## Searching films with (010) faces for a target surface energy

Among 15 films with (010) faces, we want the one that reaches a surface energy of 1.51 J/m², within 0.08 J/m². We compute the surface energy with PET-OMAD-S+D3(BJ) in UPET 0.3.1, one crystal after another. From earlier calculations we already have the mean nearest-neighbour distance of each candidate, and we put them in a table.

<table>
<tr><th>candidate</th><th>crystal structure</th><th>film</th><th>mean nearest-neighbour distance (Å)</th></tr>
<tr><td>Al4SbAsP2(010)</td><td>Cm</td><td>6.1 Å</td><td>2.385</td></tr>
<tr><td>InAlN2(010)</td><td>Pna2_1</td><td>10.0 Å</td><td>1.913</td></tr>
<tr><td>Ga5SbAs4(010)</td><td>Cm</td><td>6.1 Å</td><td>2.449</td></tr>
<tr><td>HfO2(010)</td><td>P2_1/c</td><td>7.8 Å</td><td>2.001</td></tr>
<tr><td>ScAlIn2N4(010)</td><td>Cm</td><td>3.4 Å</td><td>1.903</td></tr>
<tr><td>AlAgSeS(010)</td><td>Cc</td><td>8.2 Å</td><td>2.332</td></tr>
<tr><td>AlGaInAs3(010)</td><td>Imm2</td><td>6.2 Å</td><td>2.478</td></tr>
<tr><td>Zn5TeSeS3(010)</td><td>Imm2</td><td>3.9 Å</td><td>2.296</td></tr>
<tr><td>HfTiO4(010)</td><td>P2_12_12</td><td>7.6 Å</td><td>1.903</td></tr>
<tr><td>Al2Ga4Sb3As3(010)</td><td>Cm</td><td>12.5 Å</td><td>2.486</td></tr>
<tr><td>YSc2In2N5(010)</td><td>Imm2</td><td>7.0 Å</td><td>2.244</td></tr>
<tr><td>Al2InP3(010)</td><td>Imm2</td><td>5.9 Å</td><td>2.363</td></tr>
<tr><td>Mg3ZnO4(010)</td><td>C2/m</td><td>7.5 Å</td><td>2.026</td></tr>
<tr><td>SnSiO4(010)</td><td>Cmmm</td><td>9.6 Å</td><td>1.841</td></tr>
<tr><td>MgZn3O4(010)</td><td>Cm</td><td>4.9 Å</td><td>1.893</td></tr>
</table>

We lean on a trend from earlier results. In films with (010) faces, the ones with a larger mean nearest-neighbour distance mostly show a lower surface energy, and that tells us where to look. The first candidate is Al2Ga4Sb3As3(010), which gives 0.82 J/m². Since we're below the target, we try Zn5TeSeS3(010), with its smaller mean nearest-neighbour distance of 2.296 Å. It gives 0.59 J/m². The result for Zn5TeSeS3(010) moves away from the target, against the rule of thumb, so mean nearest-neighbour distance is not all that matters. We keep searching. Since we're below the target, we try HfO2(010), with its smaller mean nearest-neighbour distance of 2.001 Å. It gives 3.21 J/m². Fitting a straight line to the last two results, we land at a mean nearest-neighbour distance of roughly 2.192 Å. Among those left, YSc2In2N5(010) is closest with 2.244 Å, and it gives 1.55 J/m². This crystal fits 1.51 J/m², and the search ends here after four runs.